At which biaxial strain in the (001) plane does AuBr (P4_2/ncm) have an in-plane stress of 0.8 GPa? We accept a deviation of 0.1 GPa. The calculations use PBE+D3 in SIESTA. You can run the calculation at -2.4, -1.2, +1.2 and +2.4 %, but at no other setting.

We start at -2.4 %. The result is -1.3 GPa. The current value is too low. Because more stretching needs more tensile stress, the next setting is -1.2 %. This run gives -0.5 GPa. A straight line through the last two points crosses the target near +0.8 %. The closest setting we can run is +1.2 %. It gives 0.5 GPa. We draw a straight line through the last two results. It meets the target at about +1.9 %. We run at +2.4 %, the closest setting we have, and get 0.8 GPa. This is close enough to 0.8 GPa. We stop after four runs.